The problem is to find which of 11 crystals that contain gallium has a bulk modulus of 65 GPa, within 4 GPa. The bulk modulus is calculated with MACE-MPA-0 in MACE 0.3.16, for one candidate at a time. Earlier calculations provide the formation energy for every candidate. These values are collected below.

| candidate | structure | formation energy (eV/atom) |
|---|---|---|
| Al4GaAs4P | R3m | -0.474 |
| LuScAlGaO6 | Cm | -3.078 |
| Ga6Sb3AsP2 | P31m | -0.228 |
| AlGaPN | P3m1 | -0.498 |
| GaRu2P | P2_1 | -0.414 |
| Y2GaInS6 | P-6m2 | -1.248 |
| YSc3AlGaN6 | C2 | -1.364 |
| TaGaO4 | P2/c | -2.596 |
| Ga5As4P | R3m | -0.362 |
| SrAlGaTe4 | I222 | -0.814 |
| GaIn5As5P | P3m1 | -0.237 |

Among crystals that contain gallium, a higher formation energy has mostly gone together with a lower bulk modulus in earlier results. We use this tendency to choose among the candidates.

The first calculation, for TaGaO4, yields a bulk modulus of 185 GPa. Since the value is too high, the next candidate should have a higher formation energy. We choose Ga6Sb3AsP2 (-0.228 eV/atom), which gives 58 GPa. A straight line through the last two results puts the target at a formation energy of about -0.359 eV/atom. Of the remaining candidates, Ga5As4P comes nearest (-0.362 eV/atom), and it gives 69 GPa. The result matches the target of 65 GPa within the tolerance, so this is the crystal we were looking for.